To find a crystal with a band gap of 1.8 eV, within 0.1 eV, among 11 crystals of space group Cm, we calculate the band gap of the candidates one by one, with PBEsol+D3(BJ) in GPAW 26.7.0. The crystal structures were relaxed beforehand with PBEsol. The following table shows the mean atomic mass, which is known for every candidate.

| candidate | mean atomic mass (u) |
|---|---|
| AlInO3 | 38.0 |
| GaIn2As2N | 77.2 |
| Ga2In2SbAs3 | 89.5 |
| Al3Ga2InAs3P3 | 54.4 |
| Zn4HgSe2S3 | 71.6 |
| MgZn2CdS4 | 49.5 |
| Ga3AlN4 | 36.5 |
| AlGa3O6 | 33.2 |
| GaInO3 | 46.5 |
| GaIn2SbAs2 | 95.2 |
| Ga2Sb2As3P | 79.8 |

We are guided by earlier results for crystals of space group Cm, in which those with a higher mean atomic mass mostly show a smaller band gap. First we calculate Ga3AlN4 and obtain 2.5 eV. The result exceeds the target. Next comes MgZn2CdS4, with a higher mean atomic mass of 49.5 u, and it gives 1.9 eV. The search is complete after two runs, since this crystal meets the requirement.